**Screening crystals of four elements by effective hole mass**

To identify, among 10 crystals of four elements, a crystal with an effective hole mass of 0.26 mₑ to within 0.05 mₑ, PBEsol calculations in VASP are carried out for one candidate after another.

Previous calculations provide the minimum direct gap for all of the candidates. These values are given below.

```
candidate   structure  minimum direct gap (eV)
TiZnCdSe4         I-4                      1.3
YSc2Al3N6          C2                      1.6
Cd2AgBiO4      Pmc2_1                      1.0
Ba2H3NO6        P-62m                      2.6
Al2Ga4As5P       P3m1                      0.7
GaIn4AsP4          Cm                      0.4
K2LaScTe4        C2/m                      1.1
NaLi3H8N4          C2                      2.8
AgBiTeSe          R3m                      0.9
MgPbTeSe          R3m                      0.9
```

Among crystals of four elements, a larger minimum direct gap has generally gone together with a larger effective hole mass in earlier results. The search makes use of this. For Ba2H3NO6, the first crystal calculated, the effective hole mass is 1.27 mₑ. The next candidate, YSc2Al3N6, has a smaller minimum direct gap, namely 1.6 eV, since the last result was too high. Its value is 0.42 mₑ. A linear estimate places the target at a minimum direct gap of about 1.4 eV, and the remaining candidate nearest to it is TiZnCdSe4, whose minimum direct gap is 1.3 eV. Its result is 0.76 mₑ. With TiZnCdSe4, the value has moved in the wrong direction, so factors other than the minimum direct gap must play a part. The search goes on. Being too high, the result points towards a smaller minimum direct gap. The choice falls on AgBiTeSe (0.9 eV), which gives 0.25 mₑ. This crystal therefore meets the requirement, and the search is complete.